## Screening crystals that contain germanium by band gap

We search 12 crystals that contain germanium for one with a band gap of 6.297 eV, within 0.200 eV. Each candidate is calculated in turn with PBE0@PBE in GPAW. Structure relaxation had been done separately, with PBE.

For guidance, the table below gives the known mean atomic mass of each candidate.

```
candidate          structure  mean atomic mass (u)
NaAgGeO3                Pmm2                 41.91
Si3GeN4O2                 P1                 24.49
SiGeSn2N4               Pma2                 49.27
Hf2GeO6                P-3m1                 58.40
ZnCdGeSnO6                R3                 46.51
GeSiO3      cubic perovskite                 29.74
Si3Ge                 Pmn2_1                 39.22
Si3GeO8                 C2/m                 23.74
K2Hg3Ge2S8                C2                 72.11
NaGe                I4_1/acd                 47.81
GeF2                    Pnma                 36.88
Zr2HfGeSe8             P-42m                 88.78
```

Earlier results for crystals that contain germanium show that those with a higher mean atomic mass mostly have a smaller band gap. This guides the choice of candidates. For SiGeSn2N4, the first candidate, the band gap is 1.950 eV. We need a higher value, so we choose Si3GeO8 with its lower mean atomic mass of 23.74 u. It gives 6.307 eV. So this is the crystal that matches the target of 6.297 eV, and the search ends.